# Finding the pressure that gives NaYS2 (R-3m) a wanted linear thermal expansion coefficient at 300 K

At which pressure does the linear thermal expansion coefficient at 300 K of NaYS2 (R-3m) reach 16.5 ×10⁻⁶/K, within 0.2 ×10⁻⁶/K? To answer this, calculations with PBEsol in Quantum ESPRESSO are run at several settings. A run is possible at each of 0, 0.5, 1 and 2 GPa, and these are the only settings we can use.

We begin at 1 GPa, where the calculation yields 15.4 ×10⁻⁶/K. Because the value falls short of the target and one point alone does not reveal the trend, we add a run at 0 GPa, which yields 17.1 ×10⁻⁶/K. If the last two results are joined by a straight line, the target falls at about 0.35 GPa. The closest setting on offer is 0.5 GPa, which gives 16.2 ×10⁻⁶/K. Although the target of 16.5 ×10⁻⁶/K lies between the results for 0 GPa and 0.5 GPa, which are neighbours among the available settings, neither result is within the tolerance, so no setting meets the requirement. The nearest is 0.5 GPa, giving 16.2 ×10⁻⁶/K. Interpolating linearly between the two suggests that the target would be reached at roughly 0.33 GPa.

The runs described above are gathered in the table that follows, arranged in the order in which they were performed.

```
pressure (GPa)  linear thermal expansion at 300 K (×10⁻⁶/K)
1                                                      15.4
0                                                      17.1
0.5                                                    16.2
```